The task is to find the share of Ta replaced by Nb at which TaSi2 (P6_222) has a density of 5.6 g/cm³, to within 0.2 g/cm³. The density is calculated with PBE in VASP 6.6.1. We are restricted to runs at 0, 33.3, 66.7 and 100 %.

We start at 0 %. The result is 8.9 g/cm³.

Next comes 66.7 %, which gives 6.7 g/cm³. It is chosen because the first run, made at the extreme setting, gave a value that was too high, so only settings on the opposite side are left to try.

The result improved without reaching the target. Continuing in the same direction to 100 % yields 5.6 g/cm³.

That result is close enough to 5.6 g/cm³, and the search stops after three runs.